Finding the biaxial strain in the (001) plane that gives LaRu4P12 (Im-3) a chosen volume per atom

The task is to find the biaxial strain in the (001) plane at which LaRu4P12 (Im-3) has a volume per atom of 15.806 Å³. A deviation of 0.020 Å³ is allowed. Each run uses optB88-vdW in CP2K. The calculations can be done only at -1.5, -1, -0.5 and 0 %.

The first setting tried is -1.5 %. It yields 15.688 Å³.

The result so far is too low. We know that stretching a crystal usually gives it more volume. So the next run uses -0.5 %. It gives 15.909 Å³.

A linear estimate from the last two runs points to about -0.97 %. We take the nearest setting, -1 %. The result is 15.798 Å³.

The tolerance is met. The search took three runs in total.